We search for the share of Al replaced by In at which the bulk modulus of Al (fcc) reaches 58.1 GPa within 2.0 GPa, computing each run with PBE in GPAW 26.7.0. The setup permits runs at 0, 25, 75 and 100 %. No intermediate or further settings enter the calculation.

We begin with a run at 0 %. It gives 78.1 GPa.

The value from the first run is too high. That run used an extreme setting, so the search moves to the one side left open and tries 25 %. The result is 59.0 GPa.

This is close enough to the target of 58.1 GPa, and the protocol ends after two runs.